The aim here is to find the biaxial strain in the (111) plane at which LuNiSb (half-Heusler) has a mean nearest-neighbour distance of 2.6511 Å, give or take 0.0030 Å. Each run uses PBEsol in VASP. The available settings are limited to 0, +1.2, +2.4 and +3.6 %.

We start at 0 %, which gives 2.6777 Å. Run one used an extreme setting, and its value was too high. That leaves settings on one side only, and +2.4 % comes next, giving 2.6444 Å. Since the target falls between the results at 0 % and +2.4 %, we try +1.2 %, which lies in between. The result is 2.6600 Å. The target of 2.6511 Å lies between what +1.2 % and +2.4 % give, and those two are neighbours, so no setting remains to try. Neither result is within tolerance. The best available is +2.4 % with 2.6444 Å, and linear interpolation suggests about +1.9 %.